We sought the pressure at which the band gap of LiAlO2 (R-3m) reaches 8.23 eV, within 0.04 eV, using HSE06@PBE calculations in GPAW. Prior to these calculations, the geometries were optimised with PBE. Runs are available at 0, 3, 6 and 12 GPa and at no other settings.

The first run, at 0 GPa, gives 8.01 eV. Since the first run was made at an extreme setting and the value obtained was too low, the remaining settings all lie on one side. Of these, 6 GPa is the next, and it gives 8.44 eV. A straight line through the last two runs reaches the target at about 3.1 GPa. The nearest available setting is 3 GPa, which gives 8.23 eV. This meets the target within the tolerance, and the search is therefore complete.